Pressure as a control on the lattice parameter a of SiO2 (P3_221)

To determine the pressure that gives SiO2 (P3_221) a lattice parameter a of 4.9420 Å (within 0.0100 Å), I performed calculations with PET-OMat-S in UPET. The available data are limited to the settings 0, 1.5, 3 and 6 GPa.

The run at 0 GPa, with which I began, gives 5.0095 Å.

It is known that pressure usually shortens the lattice parameters. With the current value too high, this points me towards 3 GPa, where the result is 4.8857 Å.

The straight line through the previous two results meets the target near 1.6 GPa. I chose 1.5 GPa as the closest setting and obtained 4.9470 Å.

I thus arrive at 1.5 GPa, where the value of 4.9470 Å satisfies the target of 4.9420 Å.

All of the runs discussed so far appear in the table that follows, in the order in which I performed them.

\begin{tabular}{lr}
\hline
pressure (GPa) & a (Å) \\
\hline
0 & 5.0095 \\
3 & 4.8857 \\
1.5 & 4.9470 \\
\hline
\end{tabular}